This search targets a lattice parameter c of 7.3931 Å (within 0.0100 Å) for HgCdTe2 (P3m1), varying the pressure. All runs use Stillinger-Weber in LAMMPS. Runs can be performed at 0, 1, 2 and 4 GPa, but not at any intermediate setting.

A first run at 2 GPa gives 7.3592 Å. The result so far is too low. Since pressure usually shortens the lattice parameters, we move to 0 GPa, which gives 7.4685 Å. Drawing a straight line through the latest two points puts the target near 1.4 GPa. At 1 GPa, the closest setting, the result is 7.4119 Å. The target of 7.3931 Å lies between the results for 1 GPa and 2 GPa, which are neighbouring settings, but neither is within the tolerance. The closest is 1 GPa, with 7.4119 Å. A straight line between the two results reaches the target at about 1.4 GPa.

For reference, all of these runs are collected below in the order they were carried out.

\begin{tabular}{lr}
\hline
pressure (GPa) & c (Å) \\
\hline
2 & 7.3592 \\
0 & 7.4685 \\
1 & 7.4119 \\
\hline
\end{tabular}